We seek the pressure at which MoTe2O9 (P-3m1) has a lattice parameter a of 5.278 Å, to within 0.004 Å, and determine it with PBEsol calculations in VASP 6.6.1. We are restricted to the settings 0, 3, 6 and 9 GPa, since these are the only ones for which calculations can be run.

The first run, at 0 GPa, gives 5.350 Å. It helps here to recall that pressure usually shortens the lattice parameters. The value obtained so far is too high, so the next run uses 6 GPa, on the side this indicates, and yields 5.299 Å. The last two runs, joined by a straight line, point to roughly 8.5 GPa. At 9 GPa, the nearest available setting, the result is 5.279 Å. The result meets the target of 5.278 Å within the tolerance, which ends the search after three runs.